For AlCuO2 (R-3m), the volume per atom depends on the share of O replaced by S. The aim is to find the setting that gives 18.514 Å³ within a tolerance of 0.400 Å³, and PBEsol calculations in VASP are used for this. It is assumed that runs are possible at 0, 25, 50, 75 and 100 % and at no other settings.

A starting value of 11.128 Å³ is obtained at 25 %. This is too low, and from a single run the direction of the next step cannot be known. A second run is therefore made at 0 %, giving 9.926 Å³. As the last step led away from the target, the next run is placed on the other side, at 50 %, giving 12.949 Å³. The last step went in the right direction but not far enough, so the setting is moved further, to 100 %. This gives 18.244 Å³. This is within the tolerance, and the search is ended.